# Tuning the band gap of Al2GaAs3 (P3m1) through the biaxial strain in the (11-20) plane

The target for Al2GaAs3 (P3m1) is a band gap of 1.19 eV, within 0.02 eV. The setting to find is the biaxial strain in the (11-20) plane, and r2SCAN calculations in VASP 6.6.1 are used for it. Before the calculations, each structure was relaxed with PBEsol. Calculations can be done at 0, +0.8, +1.6 and +2.4 % and at no other setting.

We start at 0 % and get 1.55 eV. Too high on the first run, at the edge of the range. Only one direction is left to search. With +1.6 %, the result is 1.31 eV.

Drawing a straight line through the last two results gives roughly +2.40 %. The nearest setting we can use is +2.4 %, and it gives 1.18 eV. That is within the tolerance, so the search stops here.

Every calculation mentioned above appears below, in running order.

| strain (%) | band gap (eV) |
|---|---|
| 0 | 1.55 |
| 1.6 | 1.31 |
| 2.4 | 1.18 |